Task: find the share of Ti replaced by Nb at which Ti3Al5Co4 (Pm) has a volume per atom of 13.212 Å³ (tolerance 0.020 Å³). Calculations are run with PBEsol in the unnamed code. Only the settings 0, 33.3, 66.7 and 100 % are available for calculation.

Run 1, at 66.7 %: 13.529 Å³.

Result too high. A second setting, 33.3 %, is tested to fix the direction. It gives 13.388 Å³.

Not far enough yet. The next run is at 0 %: 13.207 Å³.

This meets the target of 13.212 Å³ within the tolerance. No further runs were made.